The elastic constant C44 of crystals of space group P4/mmm that contain carbon and a search for a target value

This search covers 11 crystals of space group P4/mmm that contain carbon. The target elastic constant C44 is 152 GPa, with a tolerance of 2 GPa. One candidate at a time is calculated with PBEsol, using VASP.

The table below gives the formation energy for each candidate. These values come from earlier calculations.

```
candidate,formation energy (eV/atom)
TaCrC2,-0.1992
HfMoC2,-0.4617
TiTa3C4,-0.7683
Zr2CN,-1.4964
Ta3NbC4,-0.6660
ZrHfCN,-1.5197
NbCrC2,-0.1571
Zr2BC,-0.6470
NbWC2,-0.2344
Hf2CN,-1.5682
Ti2CN,-1.4578
```

Among crystals of space group P4/mmm that contain carbon, a higher formation energy mostly goes with a lower elastic constant C44. Earlier results show this. We use it to choose the next candidate. The first candidate is ZrHfCN. Its elastic constant C44 comes out at 173 GPa. The value lies above the target. So the next candidate should have a higher formation energy. We take TiTa3C4, whose formation energy is −0.7683 eV/atom. The result is 183 GPa. With TiTa3C4, the value moved the wrong way. The rule of thumb does not hold here. The formation energy alone does not decide the result. We continue. Since the result is too high, the next candidate has a higher formation energy. It is NbCrC2, whose formation energy is −0.1571 eV/atom. The calculation gives 146 GPa. The last two results define a straight line. That line reaches the target at a formation energy of about −0.2562 eV/atom. Of the candidates left, NbWC2 is nearest (−0.2344 eV/atom). It yields 163 GPa. The value is too high. We therefore choose a crystal with a higher formation energy. That crystal is TaCrC2, with −0.1992 eV/atom. It gives 151 GPa. This value is close enough to 152 GPa. The search is complete after five runs.